### Crystals that contain silicon: locating a crystal by its maximum zone-centre phonon frequency without LO shift

Which of these 10 crystals that contain silicon reaches a maximum zone-centre phonon frequency without LO shift of 844.49 cm⁻¹, to within 20.00 cm⁻¹? Candidates were calculated one by one, Tersoff in LAMMPS. Earlier calculations give the following mean nearest-neighbour distances for the candidates:

```
candidate,mean nearest-neighbour distance (Å)
SiGe (Ama2),2.379
SiGe7 (P-4m2),2.432
Si3C (P3m1),2.023
Si11Ge (Cm),2.354
Si3Ge (Imm2),2.363
Si3Ge (P-4m2),2.367
Si3Ge (P2/m),2.361
SiGe3 (P6_3mc),2.412
Si2Ge (C2/m),2.367
SiC2 (P3m1),1.723
```

Earlier results for crystals that contain silicon show that those with a larger mean nearest-neighbour distance mostly have a lower maximum zone-centre phonon frequency without LO shift. That guides the choice here.

SiC2 first: 1342.94 cm⁻¹.

Since the value is too high, a larger mean nearest-neighbour distance is needed. Si3C, with 2.023 Å, gives 858.15 cm⁻¹.

This crystal meets the target within the tolerance. Total: two runs.